# Progress report: biaxial strain in the (11-20) plane and the mean nearest-neighbour distance of GeSn4C3 (P3m1)

The question for GeSn4C3 (P3m1) is at which biaxial strain in the (11-20) plane its mean nearest-neighbour distance reaches 2.220 Å, within 0.002 Å. I am answering it with rev-vdW-DF2 calculations in VASP 6.6.1. I have set up calculations at -3.6, -2.4, -1.2 and 0 % only. Settings between these values are not possible.

At 0 % I get 2.260 Å.

The value so far was too high. Since stretching a crystal usually moves its atoms apart, I moved to -2.4 %, on the side this points to, and obtained 2.232 Å.

A straight line through the last two runs reaches the target at about -3.4 %. The nearest available setting is -3.6 %, which gives 2.219 Å.

That is close enough to the target of 2.220 Å, and the search ends here.